This search looks for the pressure at which the mean nearest-neighbour distance of InGeBiTe4 (I-4m2) equals 2.861 Å, with a tolerance of 0.004 Å. The calculations are done with MACE-MPA-0 in MACE 0.3.16. The accessible settings are limited to 0, 2, 4, 6 and 8 GPa.

Run one is made at 0 GPa and gives 2.941 Å.
It is established that pressure usually brings the atoms closer together. With the value so far too high, the search continues at 4 GPa. The result is 2.890 Å.
A linear estimate from the last two results puts the target near 6.3 GPa. The closest setting available, 6 GPa, gives 2.874 Å.
A straight line through the last two runs reaches the target at about 7.6 GPa. The nearest available setting is 8 GPa, which gives 2.860 Å.
This is within the tolerance, and the search ends.